The target is a mean nearest-neighbour distance of 1.895 Å for Al2InN3 (P3m1), with a tolerance of 0.001 Å. The setting varied is thickness of a film with (11-20) faces, and each point is calculated with PET-OMat-S+D3(BJ) in UPET 0.3.1. Runs are restricted to 4.9, 6.5, 8.1 and 9.8 Å, with no intermediate settings possible.

Starting from 6.5 Å gives 1.877 Å. This is too low, and one run does not show which way to go. A second run at 4.9 Å gives 1.875 Å. The step went the wrong way, so we try the other side, at 8.1 Å, and obtain 1.892 Å. The direction is right, so the search continues further, to 9.8 Å, and obtains 1.896 Å. This meets the target within the tolerance, which ends the search.